## Worked example: choosing among crystals of four elements by effective electron mass

Which of 13 crystals of four elements has an effective electron mass of 0.120 mₑ, to within 0.020 mₑ? We calculate the effective electron mass for one candidate at a time, using PBE in GPAW 26.7.0. From earlier calculations we have the band gap for each candidate. These values are shown below.

```
candidate	band gap (eV)
Zr2GeSnO8 (I-42m)	2.29
MgCd2Se2S (Imm2)	1.20
AlBAsN (P3m1)	0.36
Y4AsClO4 (P2/m)	0.93
ZrSi4GeN8 (I-4)	2.25
Al2Ga3In3P8 (C2)	1.39
BaTiH2S2 (Pmm2)	0.68
BiSbTe2S (C2/m)	0.42
Cs2Sn2I3Cl3 (Pmmm)	0.32
Al3In3As4P2 (C222)	0.81
Cs3KAg2As2 (Pm)	0.90
RbKSn2I6 (P4/mmm)	0.43
KSbN2O8 (R-3)	2.31
```

Earlier results for crystals of four elements show that those with a larger band gap mostly have a larger effective electron mass, and we use this to guide the choice among the candidates. First we calculate Zr2GeSnO8 and obtain an effective electron mass of 0.419 mₑ. Since the result is too high, we choose Al2Ga3In3P8, whose band gap of 1.39 eV is smaller. The calculation gives 0.117 mₑ. The result meets the condition, so this is the crystal sought, found after two runs.